# Biaxial strain in the (0001) plane required for a given strain normal to the plane of SiO2 (P6_3/mmc)

The aim is to find the biaxial strain in the (0001) plane at which the strain normal to the plane of SiO2 (P6_3/mmc) reaches -0.978 %, within 0.200 %. This is determined with PET-OMat-S+D3(BJ) calculations in UPET 0.3.1. Runs are available at -2.4, -1.2, +1.2 and +2.4 % and at no intermediate or further settings.

At -2.4 %, the first calculation gives 1.863 %.

The result so far is too high. Since a crystal that is stretched in a plane usually gets thinner across it, the next run used +1.2 %, which gave -0.870 %. At +1.2 %, the result of -0.870 % meets the target of -0.978 %. In total two runs were needed.